Finding the thickness of a hydrogen-capped film with (001) faces that gives Si (diamond) a target electron affinity

This workflow looks for the thickness of a hydrogen-capped film with (001) faces that brings the electron affinity of Si (diamond) to 3.49 eV, with a tolerance of 0.03 eV. The calculations use HSE06@PBE in GPAW. The crystal structures used here were relaxed beforehand with PBEsol. Calculations are possible at 4.1, 9.5, 14.9 and 20.4 Å. Settings in between these values are not covered.

Starting at 14.9 Å, the calculation returns 3.64 eV.

This is above the target, and a single run does not show which way to move, so a second run is made at 9.5 Å. It gives 3.51 eV.

That is close enough to the target of 3.49 eV, and the search stops after two runs.